### Finding a suitable net spin moment per atom among films with (010) faces

The task is to find, among 12 films with (010) faces, a crystal whose net spin moment per atom is 0.367 μB, to within 0.080 μB. Each candidate is calculated in turn with PBEsol in SIESTA. The crystal structures were relaxed beforehand with PBE, a different method from the one used for these values. For each candidate, the density of states near the Fermi level is known from earlier calculations:

| candidate | crystal structure | film | DOS within 0.2 eV of the Fermi level (states/eV per atom) |
|---|---|---|---|
| VNi2(010) | Immm | 5.3 Å | 1.493 |
| CrNiTe2(010) | Imm2 | 5.7 Å | 0.847 |
| Fe4Ni(010) | Fmmm | 4.0 Å | 1.162 |
| ZrTiCrN3(010) | Imm2 | 8.8 Å | 0.325 |
| Fe3CoNi2(010) | C2/m | 7.2 Å | 1.098 |
| CoNiCu(010) | Imm2 | 5.4 Å | 1.362 |
| MnFeCo2(010) | Immm | 8.1 Å | 0.984 |
| TiVO4(010) | Cmmm | 6.6 Å | 0.252 |
| FeCoB2(010) | Pmc2_1 | 7.9 Å | 0.778 |
| TiV3O8(010) | Immm | 9.7 Å | 0.294 |
| FeCo(010) | P2_1/m | 16.0 Å | 0.921 |
| Na2CoRuO4(010) | C2/m | 7.6 Å | 0.505 |

Since earlier results for films with (010) faces show that a higher density of states near the Fermi level mostly goes with a larger net spin moment per atom, we can use the density of states near the Fermi level to guide the choice.

1. We begin with MnFeCo2(010). Its net spin moment per atom comes out as 2.371 μB.
2. This is too high, so a crystal with a lower density of states near the Fermi level comes next: TiVO4(010), with 0.252 states/eV per atom. It gives 0.167 μB.
3. Joining the last two results with a straight line points to a density of states near the Fermi level near 0.318 states/eV per atom. The closest remaining candidate is ZrTiCrN3(010), at 0.325 states/eV per atom, which yields 0.396 μB.

This matches the target within the tolerance, so this crystal is the one we were looking for.